This part looks for the biaxial strain in the (0001) plane that gives LaNd (R-3m) a volume per atom of 36.90 Å³, within 0.09 Å³. All runs use MACE-MPA-0 in MACE 0.3.16. We can only run the calculation at -1.5, -0.75, 0, +0.75 and +1.5 %.

At 0 %, the first run gives 36.23 Å³. The value so far is too low. Since stretching a crystal usually gives it more volume, the next setting to try is +0.75 %, which gave 36.68 Å³. The last step helped but did not go far enough, so we move on to +1.5 %. The result there is 37.15 Å³. No available setting meets the target. The neighbouring settings +0.75 % and +1.5 % bracket 36.90 Å³, yet both miss the tolerance. Of the two, +0.75 % comes closest at 36.68 Å³, and linear interpolation puts the target at about +1.10 %.